# Finding a crystal with a target substitution energy among point defects in crystals that contain oxygen

Which of 12 point defects in crystals that contain oxygen has a substitution energy of 4.293 eV, within 0.300 eV? We calculate the substitution energy one candidate at a time with PBE in Quantum ESPRESSO. Known values of the change in volume per atom, from earlier calculations, are as follows:

```
candidate  crystal structure                                                            defect  change in volume (%)
ZnO                rock salt                                         N-doped, cell of 32 atoms                 0.043
Ba2ZrTiO6               P4mm                                        Cl-doped, cell of 40 atoms                 4.783
BaSrTi2O6               P4mm                                         P-doped, cell of 40 atoms                 5.165
MgSiO3                  Imm2                                        Ge-doped, cell of 30 atoms                 2.325
Sr2HfTiO6               I4/m                                         N-doped, cell of 40 atoms                 0.575
Si3GeO8                 Cmmm                                        Ag-doped, cell of 24 atoms                 7.001
LaHO                  P4/nmm                                        As-doped, cell of 24 atoms                 8.019
SrTiO3                P4/mmm  Y-doped, +1% biaxial strain in the (001) plane, cell of 30 atoms                −1.210
Sr3Ti2O7              I4/mmm                                        La-doped, cell of 24 atoms                 0.243
TiFeO3                   R3c                                        Ge-doped, cell of 40 atoms                 1.870
ZrMnO3                   R3c                                        Bi-doped, cell of 40 atoms                 2.537
MgTiO3                   R-3                                         V-doped, cell of 40 atoms                −0.363
```

Candidates are chosen using a trend seen in earlier results for point defects in crystals that contain oxygen. Those with a larger change in volume per atom mostly show a higher substitution energy.

We begin with Bi-doped ZrMnO3, which gives 3.368 eV. Since the value is below the target, we turn to Cl-doped Ba2ZrTiO6, with a larger change in volume per atom of 4.783 %. It returns 4.421 eV. This is within the tolerance, so this crystal is the one sought.